We searched 9 crystals that contain tin for a crystal whose maximum zone-centre phonon frequency without LO shift equals 959 cm⁻¹ to within 20 cm⁻¹, calculating one candidate at a time with SevenNet-l3i5 in SevenNet 0.13.0. Previously calculated values of the bulk modulus for the candidates are summarised below.

```
candidate,structure,bulk modulus (GPa)
Si4GeSnN8,P1,214.3
Sn9C,I-4,44.5
Ge2SnN4,P2_1/m,145.5
SiSn2Pb,R3m,41.4
BaSnO2,P2_1/c,42.5
ZnSn2PbO4,I4mm,36.2
SiSn3C4,P-43m,132.8
SiGe2SnO8,Immm,195.9
CaSnBi2O6,R-3,72.7
```

Among crystals that contain tin, earlier results showed that the maximum zone-centre phonon frequency without LO shift was mostly higher where the bulk modulus was higher, and candidates were chosen accordingly.

The search began with Ge2SnN4, which gave 838 cm⁻¹.

As the last result was too low, the search moved to a higher bulk modulus and took SiGe2SnO8 (195.9 GPa), giving 840 cm⁻¹.

The result was too low, so a crystal with a higher bulk modulus was chosen next: Si4GeSnN8, with a bulk modulus of 214.3 GPa. It gave 951 cm⁻¹.

This value agreed with the target of 959 cm⁻¹ within the tolerance, and the crystal was taken as the one sought.